A crystal with a chosen estimated Vickers hardness among crystals of three elements

Target: an estimated Vickers hardness of 5.8 GPa, within 0.6 GPa. The candidates are 9 crystals of three elements. Their estimated Vickers hardness is calculated one by one with PET-OMat-S+D3(BJ) in UPET.

Earlier calculations supply the volume per atom. The table gives it for every candidate.

| candidate | volume per atom (Å³) |
|---|---|
| Al3AsP2 (Imm2) | 21.041 |
| B3AsP2 (Imm2) | 12.095 |
| Al4As3P (P-43m) | 22.104 |
| GaInN2 (P3m1) | 13.607 |
| Ga3AsP2 (Imm2) | 21.039 |
| In7Sb3As4 (R3m) | 31.301 |
| Ga3InN4 (P-4m2) | 12.489 |
| Si3Ge3N8 (R-3m) | 9.087 |
| Al4GaAs5 (Imm2) | 22.809 |

The candidates are crystals of three elements. For such crystals of three elements, earlier results link a larger volume per atom with a lower estimated Vickers hardness in most cases. The choice relies on this link.

The search starts with Si3Ge3N8. The result is 31.4 GPa.

The result is too high. Next comes In7Sb3As4, with a larger volume per atom of 31.301 Å³. Its value is 2.9 GPa.

This lies below the target. The search moves to a smaller volume per atom. The candidate is Al4GaAs5 (22.809 Å³), and it gives 6.0 GPa.

It matches the target of 5.8 GPa. The search stops after three runs.